A series of MACE-MPA-0 calculations in MACE was undertaken to establish the share of Sr replaced by Ba at which the mean nearest-neighbour distance of SrHfO3 (cubic perovskite) lies within 0.0010 Å of 2.2667 Å. It should be noted that results can be obtained only at 0, 25, 50 and 75 %.

The initial run was made at 50 % and produced 2.2573 Å. To determine the direction of change, given that the value is too low, a second run was made at 0 %. It produced 2.2418 Å.

A linear estimate from the last two results places the target at about 80 %. The run was made at 75 %, the closest setting available, and yielded 2.2672 Å. This lies within the tolerance of the target, and the search is concluded after three runs.